### Density of states near the Fermi level of NbIrSi (Pnma) as a function of thickness of a film with (001) faces

For NbIrSi (Pnma), the thickness of a film with (001) faces that gives a density of states near the Fermi level of 0.710 states/eV per atom within 0.020 states/eV per atom is determined with PBEsol, using VASP. Runs are restricted to 3.6, 7.3, 10.9 and 14.5 Å.

The search is started at 14.5 Å, where 0.647 states/eV per atom is obtained. 10.9 Å was chosen next and gave 0.704 states/eV per atom. It was selected because the first run, made at an extreme setting, gave a value that was too low, which leaves only the settings on one side. The result is close enough to 0.710 states/eV per atom, so the search is ended. In total, two runs were made.